Reaching a target mean nearest-neighbour distance in GaAs (wurtzite) by adjusting the thickness of a film with (11-20) faces

Which thickness of a film with (11-20) faces gives GaAs (wurtzite) a mean nearest-neighbour distance of 2.4500 Å, within 0.0008 Å? Calculations with MACE-MPA-0, carried out in MACE, settle this. Calculations are available only at 6, 8, 10 and 12 Å.

The search begins at 10 Å, which yields 2.4659 Å. Since the value is too high and one run gives no trend, a further run follows at 12 Å. It gives 2.4663 Å. The value went in the wrong direction. The next run, at 8 Å, lies on the other side and gives 2.4627 Å. The value moved toward the target but did not reach it. A run further along, at 6 Å, gives 2.4501 Å. This result is within the tolerance. No further run is needed.